# Target effective hole mass of Li3SbS3 (R-3): search over biaxial strain in the (0001) plane

Sought: the biaxial strain in the (0001) plane that gives Li3SbS3 (R-3) an effective hole mass of 0.76 mₑ, within 0.01 mₑ. All runs were made with r2SCAN in VASP. No settings other than -2, -1, 0, +1 and +2 % were considered in the calculations.

First, a run at 0 % is performed, giving 0.83 mₑ.

The result lies above the target. To find the direction, a second run is performed at −2 %, which yields 0.76 mₑ. The deviation from the target is within the tolerance. The search was therefore closed.